### Locating a crystal with a specified band gap among crystals that contain silicon

This search aimed to find, among 12 crystals that contain silicon, one whose band gap came within 0.10 eV of 2.86 eV. Each candidate was calculated in turn with HSE06 using the unnamed plane-wave code. For each candidate, the mean nearest-neighbour distance from earlier calculations is collected in the table below.

```
candidate,mean nearest-neighbour distance (Å)
CdAgAuSiS4 (I-4),2.294
Li2HgSiSe4 (I-42m),2.393
ZrTaSi (P4/nmm),2.740
SiSnPb2O8 (Immm),1.913
NiPdSi4 (P4/mmm),2.372
Ti3MoSi2 (Fmm2),2.541
SiC (R3m),1.882
SiC (zinc blende),1.883
MgSiSb2 (I-42d),2.642
V3WSi2 (Fmm2),2.467
Zr2TiSiO8 (Cmm2),1.890
Ca6SiGeO2 (P4/mmm),2.549
```

For crystals that contain silicon, a larger mean nearest-neighbour distance had mostly coincided with a smaller band gap in earlier results, so candidates were selected with this in mind.

The calculation for ZrTaSi, the first candidate, gave 0.00 eV. The value fell short of the target, and SiSnPb2O8, whose mean nearest-neighbour distance of 1.913 Å was smaller, was calculated next. It gave 1.67 eV. As the result lay below the target, SiC (R3m) was taken next for its smaller mean nearest-neighbour distance of 1.882 Å, and it gave 2.89 eV. With this result the crystal being looked for had been found, after three runs.